We looked for the pressure that brings the lattice parameter b of Sr2VInS6 (Pmm2) to 8.0370 Å, with a tolerance of 0.0300 Å, using PBEsol in the unnamed code. Our choice was restricted to the settings we could actually run, which were 0, 2, 4 and 8 GPa.

We started at 0 GPa and got 8.3520 Å.
Our current value is too high. From physics we expect that pressure usually shortens the lattice parameters. Following that, we chose 2 GPa, and it gave 8.1935 Å.
A linear estimate based on the last two runs gives about 4.0 GPa. We ran 4 GPa, as close to that as possible, and obtained 8.0411 Å.
We stopped here, since this result is within the tolerance. In total the search took three runs.